The question is which pressure brings the minimum direct gap of GeSiC2 (P-6m2) to 1.523 eV, within 0.010 eV. It is answered with rev-vdW-DF2 in Quantum ESPRESSO. Values are available at 0, 2, 4, 6 and 8 GPa. Other settings have no entries.

The search begins at 6 GPa, with a result of 1.426 eV. This is below the target, and the direction is not yet known. The next run is at 8 GPa and gives 1.400 eV. A straight line through the last two runs reaches the target at about -1.5 GPa. The nearest available setting is 0 GPa. It gives 1.607 eV.

The last two runs give a linear estimate of about 3.2 GPa. The next run is at 4 GPa, the nearest available setting. It gives 1.462 eV. A linear estimate from the last two runs gives about 2.3 GPa. We run at the nearest setting, 2 GPa, and get 1.517 eV. That is within the tolerance. In total the search took five runs.